At what pressure does the mean nearest-neighbour distance of GaN (wurtzite) come to 1.939 Å, within 0.002 Å? Calculations with r2SCAN in VASP answer this. The available settings are limited to 0, 3, 6, 9 and 12 GPa.

The first run, at 0 GPa, gives 1.949 Å. Our current value is too high, and pressure usually brings the atoms closer together. The search therefore moves to 3 GPa, which gives 1.940 Å. That is within the tolerance, so the search ends here.